# Tuning the mean nearest-neighbour distance of NaSn2As2 (R-3m) through the biaxial strain in the (0001) plane

We want the mean nearest-neighbour distance of NaSn2As2 (R-3m) to equal 2.7863 Å, within 0.0020 Å. The setting we vary is the biaxial strain in the (0001) plane. Each run is an r2SCAN calculation in VASP 6.6.1. Keep in mind that only a few settings are available. They are -1.5, -0.75, 0, +0.75 and +1.5 %.

Our starting point is -1.5 %. There the calculation gives 2.7498 Å. The current value is too low. Here the physics helps, since stretching a crystal usually moves its atoms apart. The next setting is therefore -0.75 %. It gives 2.7592 Å. From the last two runs, a linear estimate gives about +1.41 %. The nearest available setting is +1.5 %. It yields 2.7877 Å. This is within the tolerance. So the search stops here.